Here 11 crystals of space group R3m that contain sulfur are searched for a lattice parameter a of 3.98 Å, within 0.02 Å, with one candidate at a time calculated by PBE+D3(BJ) in CP2K 2026.2. Each candidate's mean atomic mass is known beforehand and appears in the table below.

\begin{tabular}{lr}
\hline
candidate & mean atomic mass (u) \\
\hline
BiS3 & 76.3 \\
BiSbS3 & 85.4 \\
GaS & 50.9 \\
Al2SeS & 41.2 \\
Mg2SeS & 39.9 \\
CdHgS2 & 94.3 \\
Sb2Te2S & 106.2 \\
Zn4CdTe2S3 & 72.5 \\
Ga2SeS & 62.6 \\
In2SeS & 85.2 \\
LiAlS2 & 24.5 \\
\hline
\end{tabular}

The choice is guided by earlier results for crystals of space group R3m that contain sulfur: in these, a higher mean atomic mass mostly comes with a larger lattice parameter a.

The search starts with Sb2Te2S, which gives 4.20 Å. Next, because the value is too high, comes In2SeS, whose mean atomic mass of 85.2 u is lower. Its result is 3.97 Å. The crystal thus meets the target within the tolerance, and the search ended.